Choosing the biaxial strain in the (100) plane for a target in-plane stress in Ni2PdPtO4 (C2/m)

Our goal here: an in-plane stress of -10.05 GPa for Ni2PdPtO4 (C2/m), within 0.90 GPa, by choosing the right biaxial strain in the (100) plane. All runs are done with LDA in VASP 6.6.1. You can pick from -2.4, -1.2, +1.2 and +2.4 %, and no other settings are possible for the runs.

The first run, at -1.2 %, gives -4.55 GPa. The result so far is too high. Since more stretching needs more tensile stress, the next run uses -2.4 %, which gives -9.55 GPa. This value is close enough to the target, and we stop after two runs.